**Finding the pressure that gives Ca3Zn4As4 (Immm) a target volume per atom**

The question here is at which pressure the volume per atom of Ca3Zn4As4 (Immm) reaches 18.083 Å³, within 0.200 Å³, and we answer it with PBEsol calculations in VASP 6.6.1. The settings open to us are 0, 2.5, 5 and 10 GPa, and no runs are possible in between.

Starting from 0 GPa, the result is 19.932 Å³. Our current value is too high. Physics points the way here: pressure lowers the volume per atom. Following that, we moved to 5 GPa and obtained 18.622 Å³. Since the last run approached the target without reaching it, we move on to 10 GPa and obtain 17.658 Å³. The target of 18.083 Å³ lies between the results for 5 GPa and 10 GPa, two neighbouring settings, and neither is close enough to count. The search therefore ends with 10 GPa as the closest setting, at 17.658 Å³. Linear interpolation between the two results suggests the target would be reached at about 7.8 GPa.